### Among crystals of four elements, one with the right formation energy

The search covers 8 crystals of four elements, looking for one with a formation energy of −0.68 eV/atom, within 0.09 eV/atom. Each candidate is calculated separately with r2SCAN in VASP.

Each candidate's mean nearest-neighbour distance has been calculated before. The values are as follows.

```
candidate             mean nearest-neighbour distance (Å)
K2TaNbO6 (C2)                                       2.101
Cs2Pd2PtS4 (Fmmm)                                   2.656
Mg4ScAlO7 (P6_3/mmc)                                1.941
Cu2SiSeS2 (Imm2)                                    2.205
KLiCdTe2 (I-4m2)                                    3.052
RbRu2BiO6 (P4/mmm)                                  2.109
Sn2Pb2TeSe3 (P4/mmm)                                3.097
Al2SnPbO6 (R3)                                      1.965
```

Earlier results for crystals of four elements show that those with a larger mean nearest-neighbour distance mostly have a higher formation energy. This guides the choice of the next candidate.

The first candidate is K2TaNbO6, with a formation energy of −2.78 eV/atom. The value is below the target, so the next choice is KLiCdTe2, with a larger mean nearest-neighbour distance of 3.052 Å, and it gives −1.02 eV/atom. That is too low, so the next candidate should have a larger mean nearest-neighbour distance: Sn2Pb2TeSe3, at 3.097 Å. It gives −0.46 eV/atom. Across three runs, the results and the guiding rule narrowed the likely mean nearest-neighbour distance of the wanted crystal to between 3.052 Å and 3.097 Å. Yet the list of untried candidates holds none in that range. The search therefore closes with Sn2Pb2TeSe3 as the closest result, at −0.46 eV/atom.